At which pressure does the lattice parameter a of BeTe (zinc blende) reach 5.5236 Å, within 0.0100 Å? To answer this, we ran PET-OMat-S calculations in UPET. Keep in mind that results exist only at 0, 2, 4 and 6 GPa.

Starting at 0 GPa, we get 5.6670 Å. So far the result is too high. We know that pressure usually shortens the lattice parameters, so the search moves to 2 GPa. That run gives 5.6035 Å. A straight line through the last two runs reaches the target at about 4.5 GPa. The nearest available setting is 4 GPa, which gives 5.5480 Å. The last step went the right way but not far enough, so the next run goes further, to 6 GPa. It gives 5.4988 Å. Between the neighbouring settings 4 GPa and 6 GPa the result passes the target of 5.5236 Å, but both miss it by more than the tolerance. So no setting fits. The closest one is 4 GPa, with 5.5480 Å, and a straight line between the two results crosses the target at about 5.0 GPa.